Adjusting biaxial strain in the (001) plane to reach a target density for GaAs (zinc blende)

Search over biaxial strain in the (001) plane for GaAs (zinc blende): the density should come to 4.852 g/cm³ within 0.010 g/cm³. Calculations: GFN1-xTB, tblite 0.8.0. Only the settings -1.5, 0, +1.5 and +3 % are open for runs.

First run at 0 %: 4.986 g/cm³.

So far the result is too high. Because stretching a crystal usually lowers its density, the search moves to +1.5 %. The result there is 4.917 g/cm³.

Drawing a straight line through the last two results gives about +2.9 %. +3 % is the nearest setting and yields 4.853 g/cm³.

That is near enough to 4.852 g/cm³, so the search ends after three runs.